A search of sulfur vacancies for a chosen defect formation energy

This entry searches 10 sulfur vacancies for one whose defect formation energy is 3.06 eV to within 0.04 eV. Candidates are calculated one after another with rev-vdW-DF2, using VASP 6.6.1.

Values of the maximum shift of a host atom from earlier calculations are available for all candidates and are shown below.

```
candidate  crystal structure                                                                 defect  max. shift of a host atom (Å)
HfSnS4                  P3m1                              S vacancy (site 3 of 4), cell of 23 atoms                          0.072
NbW2MoS8                Pmm2                              S vacancy (site 3 of 4), cell of 23 atoms                          0.072
NbReW2S8                Pmm2                              S vacancy (site 4 of 4), cell of 23 atoms                          0.055
NbW3SeS7                P3m1                              S vacancy (site 7 of 7), cell of 35 atoms                          0.213
NbWSeS3                 P3m1                              S vacancy (site 3 of 3), cell of 23 atoms                          0.045
Mo2TeSeS2               P3m1                              S vacancy (site 2 of 2), cell of 23 atoms                          0.047
GeSb2S4                  R3m                              S vacancy (site 1 of 4), cell of 27 atoms                          0.878
WMo3S8                  Pmm2                              S vacancy (site 3 of 4), cell of 23 atoms                          0.047
W3Se2S4                   Cm                              S vacancy (site 3 of 4), cell of 26 atoms                          0.084
WMoTe3S                 P3m1  S vacancy, +2.4% biaxial strain in the (0001) plane, cell of 23 atoms                          0.157
```

Within sulfur vacancies, previous results suggest that a larger maximum shift of a host atom usually comes with a lower defect formation energy, so the maximum shift of a host atom serves as a guide.

1. The calculation for the S vacancy in HfSnS4, the first candidate, yields a defect formation energy of 4.26 eV.
2. To bring the result down, a crystal with a larger maximum shift of a host atom is needed, and the S vacancy in GeSb2S4, with a maximum shift of a host atom of 0.878 Å, gives 1.83 eV.
3. That is too low, so a crystal with a smaller maximum shift of a host atom is chosen next: the S vacancy in NbW3SeS7, whose maximum shift of a host atom is 0.213 Å. It gives 2.83 eV.
4. As the result is too low, the search moves to a smaller maximum shift of a host atom and takes the S vacancy in WMoTe3S (0.157 Å), which comes out at 3.62 eV.

After four runs, the closest result remains that of the S vacancy in NbW3SeS7, at 2.83 eV. The search rule and the values obtained so far indicate that the wanted crystal has a maximum shift of a host atom between 0.157 Å and 0.213 Å, and as no untried candidate lies in that range, the search ends without a match.